## The volume per atom of PbS (rock salt) versus the strain along [110] under uniaxial stress, and where it meets the target

Here the goal is a volume per atom of 27.085 Å³ for PbS (rock salt), within 0.020 Å³, and the setting to vary is strain along [110] under uniaxial stress. All runs use PW91 in GPAW. Settings other than 0, +1.5, +3 and +4.5 % could not be run, so only those values are covered.

Starting at 0 %, the result is 26.920 Å³. So far the result is too low, and stretching a crystal usually gives it more volume. That points to +3 %, and running it gave 27.226 Å³. Based on a straight line through the previous two runs, about +1.6 % should do it. Running at +1.5 %, the nearest option, gives 27.074 Å³. That is within tolerance of the target, so the search stops here.